# Finding the pressure at which Zn3GaNi3Sb (Amm2) reaches a target lattice parameter a

The aim here is to find the pressure at which the lattice parameter a of Zn3GaNi3Sb (Amm2) equals 4.213 Å to within 0.003 Å. The calculations use PBEsol as implemented in VASP. Calculations are available only at 0, 4, 8 and 12 GPa.

At 0 GPa, the starting point, the value is 4.225 Å. It is known that pressure usually shortens the lattice parameters. Given a result that is too high, the search continued with 4 GPa, which gave 4.212 Å. This meets the target 4.213 Å within the tolerance, and no further run is needed.